Below, 10 films that contain germanium are examined one at a time until one has an ionisation energy within 0.06 eV of 3.26 eV. Each ionisation energy is calculated with PBEsol in GPAW 26.7.0.

For each candidate, the mean nearest-neighbour distance from earlier calculations is as follows.

\begin{tabular}{lrrr}
\hline
candidate & crystal structure & film & mean nearest-neighbour distance (Å) \\
\hline
RbGeCl3(100) & P2\_1/m & 21.9 Å & 2.52 \\
ZnGeN2(100) & Pna2\_1 & 5.4 Å & 1.82 \\
CaGe2(11-20) & P6\_3mc & 8.0 Å & 2.64 \\
Ge5Te3S2(010) & Cm & 4.0 Å & 2.53 \\
Ge7C(11-20) & P3m1 & 7.6 Å & 2.26 \\
Ge15P2N18(0001) & – & 8 Å, P at the surface & 1.84 \\
Mg2Ge(111) & antifluorite & 14.7 Å & 2.73 \\
Ge3Te2S(010) & Cm & 4.0 Å & 2.59 \\
GeSnO4(001) & – & 8 Å, O at the surface & 1.89 \\
Ge3SnTe4(010) & Cm & 4.2 Å & 2.79 \\
\hline
\end{tabular}

The choice is guided by what earlier results show for films that contain germanium: where the mean nearest-neighbour distance is larger, the ionisation energy is mostly lower.

We start with Ge15P2N18(0001). Its ionisation energy is 5.78 eV. The value is too high, which points to a larger mean nearest-neighbour distance. The next choice, Mg2Ge(111) at 2.73 Å, yields 3.29 eV. This crystal meets the target of 3.26 eV, and the search stops after two runs.